At which share of Si replaced by Ge does the lattice parameter b of W2MoSi6 (C222) reach 8.21 Å, within 0.02 Å? We answer this with calculations using PW91 in VASP. For this question, the set of allowed settings is fixed: 0, 33.3, 50, 83.3 and 100 %.

At 33.3 %, the first run gives 8.17 Å. Too low. A single run does not say which way to change the setting, so the next run is at 83.3 %. It gives 8.38 Å.

A linear estimate from the last two runs puts the target near 43 %. We use the closest available setting, 50 %. It gives 8.22 Å. The value is close enough to the target of 8.21 Å, so no further run is needed.